Determination of the pressure at which Si5Ge (Pmma) attains a target lattice parameter b

The pressure at which the lattice parameter b of Si5Ge (Pmma) reaches 3.85 Å, within 0.01 Å, was sought by calculations at the Tersoff level with LAMMPS 22 Jul 2025. Calculations can be performed only at the following settings: 0, 1.5, 3 and 4.5 GPa.

A first calculation was made at 0 GPa, yielding 3.87 Å. So far the result is too high. It is known that pressure usually shortens the lattice parameters. Accordingly, 1.5 GPa is chosen as the next setting, and 3.85 Å is obtained. This lies within the tolerance, and the search is ended.